Using the unnamed code with r2SCAN, I determine at which biaxial strain in the (0001) plane the band gap of Si5PbN8 (R-3m) is 1.200 eV, to within 0.010 eV. The protocol allows runs at 0, +1.5, +3 and +4.5 % and at no other settings.

My first calculation is at 0 %, with a result of 1.478 eV.
Because the starting setting was already at the edge of the range and its result was too high, the search can only move in one direction. I take +1.5 % and obtain 1.420 eV.
The last step went the right way, but not far enough. I go on to +4.5 % and obtain 1.205 eV.
The result lies within the tolerance. I end the search after three runs.